A target minimum direct gap among crystals of two elements

The search covers 12 crystals of two elements. Target: a minimum direct gap of 5.25 eV, within 0.10 eV. Each candidate is calculated in turn, with PBE in Quantum ESPRESSO.

Each candidate has a formation energy from earlier calculations. These are listed below.

| candidate | formation energy (eV/atom) |
|---|---|
| ZnS (wurtzite) | −0.828 |
| Rb2S (antifluorite) | −1.024 |
| Li3Sb (P6_3/mmc) | −0.644 |
| Si5Ge (Imm2) | 0.010 |
| LuN (P4/nmm) | −1.347 |
| Na2O (Pnma) | −1.127 |
| Li2O (Pn-3m) | −1.581 |
| Si5Sn (I-4m2) | 0.100 |
| Si3Sn (P3) | 0.101 |
| BaS2 (Cmmm) | −1.399 |
| Al2O3 (Pbcn) | −2.883 |
| Si7Ge (Cmm2) | 0.107 |

Among crystals of two elements, a higher formation energy mostly goes with a smaller minimum direct gap. Earlier results show this. The choice of candidate follows it. Si5Sn is calculated first. It gives 0.31 eV. The value lies below the target. A candidate with a lower formation energy is needed. Al2O3, at −2.883 eV/atom, gives 5.32 eV. This is the crystal that was looked for. The search took two runs.